Which value of the share of Co replaced by Ni brings Fe3Co5 (Amm2) to the wanted formation energy

To see where the formation energy of Fe3Co5 (Amm2) comes to 0.0818 eV/atom within 0.0040 eV/atom, I varied the share of Co replaced by Ni and calculated each case with PBEsol in GPAW. The settings available to me are 0, 20, 60, 80 and 100 %, and nothing in between.

At 20 %, the first result was 0.0571 eV/atom. This was too low. To see which way the value moves, I ran 60 % as well and got 0.0099 eV/atom.

Wrong direction. On the other side, at 0 %, I got 0.0798 eV/atom. Close enough to the target, so I stopped here.